Finding the share of Ti replaced by V at which TiN (rock salt) reaches a set density of states near the Fermi level

Task: set the share of Ti replaced by V so that the density of states near the Fermi level of TiN (rock salt) is 0.65 states/eV per atom, within 0.02 states/eV per atom. Method: PBEsol. Program: VASP. Runs are possible only at 0, 25, 50, 75 and 100 %.

At 25 %, the first run gives 0.54 states/eV per atom.

This is too low. The direction is not yet known, so a second run is made at 75 %. It gives 0.74 states/eV per atom.

From the last two runs, a straight line puts the target at about 52 %. At 50 %, the closest setting, the run gives 0.65 states/eV per atom.

This is within the tolerance. The search ends.

The runs are collected in the table below. The order is that of execution.

```
share replaced (%)	DOS within 0.4 eV of the Fermi level (states/eV per atom)
25	0.54
75	0.74
50	0.65
```